**Share of La replaced by Y and the density of states near the Fermi level of LaS (rock salt)**

Calculations with PBEsol in VASP show at which share of La replaced by Y the density of states near the Fermi level of LaS (rock salt) comes to 0.487 states/eV per atom, within 0.006 states/eV per atom. Only the settings 0, 25, 50, 75 and 100 % are available for runs.

At 25 %, the first run yields 0.512 states/eV per atom. This is too high. One run does not show which way to go. So a second run is made at 75 %. It gives 0.458 states/eV per atom.

The last two runs suggest, on a straight line, about 48 %. So the next run is at 50 %, the nearest setting. It gives 0.490 states/eV per atom. This meets the target of 0.487 states/eV per atom within the tolerance. The search ends after three runs.